# Tuning the minimum direct gap of SnSeS (P3m1) through the biaxial strain in the (0001) plane

To find the biaxial strain in the (0001) plane at which SnSeS (P3m1) attains a minimum direct gap of 1.35 eV, within 0.02 eV, we performed a series of PBE+D3(BJ) calculations with VASP. Since runs are possible only at -0.5, 0, +0.5 and +1 %, the answer is restricted to these values.

We began at 0 %, where the calculation yields 1.23 eV. The value is below the target, but a single point cannot reveal which way to move, so a further calculation at +0.5 % was performed. It gives 1.11 eV. Drawing a straight line through the last two points suggests that the target is reached at roughly -0.50 %. At the nearest available setting, -0.5 %, the calculation yields 1.35 eV. This is close enough to the target of 1.35 eV to fall within the tolerance, which ended the search.